We set out to find which of 10 crystals that contain zinc has an elastic constant C33 of 161.85 GPa, within 5.00 GPa, calculating the elastic constant C33 with LDA in SIESTA for one candidate at a time.

The table below lists the formation energy of the candidates, taken from calculations carried out earlier.

| candidate | formation energy (eV/atom) |
|---|---|
| Zn6TeS5 (P31m) | -0.7433 |
| ZnCd2F6 (P-3m1) | -2.5038 |
| Zn2PBr (P3m1) | -0.3729 |
| ZnCdHgS3 (P3m1) | -0.6936 |
| MgZnAsI (P3m1) | -0.4798 |
| Zn3CdCl8 (R-3m) | -1.3191 |
| Zn2TeSe (R3m) | -0.3689 |
| ZnCdO2 (P-4m2) | -1.4484 |
| MgZn2SeS2 (I-4m2) | -1.0388 |
| Mg2ZnCdO4 (R-3m) | -2.4322 |

Among crystals that contain zinc, a higher formation energy has generally gone together with a lower elastic constant C33 in earlier results, so the search was steered accordingly.

We began with Zn2TeSe and obtained an elastic constant C33 of 104.96 GPa.

With the value below the target, we moved to MgZn2SeS2, whose formation energy of -1.0388 eV/atom is lower, and found 96.38 GPa.

The result for MgZn2SeS2 moved away from the target, contrary to the rule of thumb, so the formation energy is evidently not all that counts. We continued the search from there. Since the value lay below the target, the next candidate was ZnCdO2, which has a lower formation energy of -1.4484 eV/atom, and its calculation returned 161.38 GPa.

That matches the target of 161.85 GPa, and the search was complete.